SrCaTi2O6 (I-42m): adjusting biaxial strain in the (001) plane to reach a chosen in-plane stress

At which biaxial strain in the (001) plane does the in-plane stress of SrCaTi2O6 (I-42m) come to -2.15 GPa, within 0.40 GPa? We answer this with rigid-ion Morse runs in LAMMPS. The only settings we can calculate are -1.6, -0.8, +0.8 and +1.6 %.

The run at +1.6 % gives 3.84 GPa.
The value so far is too high. Since more stretching needs more tensile stress, the next run moves to +0.8 %, which gives 1.98 GPa.
Drawing a straight line through the last two points puts the target near -0.98 %. At -0.8 %, the nearest option, we obtain -2.09 GPa.
That lies close enough to -2.15 GPa, and the search ends after three runs.

Here are the runs from this entry, in the order they ran.

```json
[
  {"strain (%)": 1.6, "in-plane stress (GPa)": 3.84},
  {"strain (%)": 0.8, "in-plane stress (GPa)": 1.98},
  {"strain (%)": -0.8, "in-plane stress (GPa)": -2.09}
]
```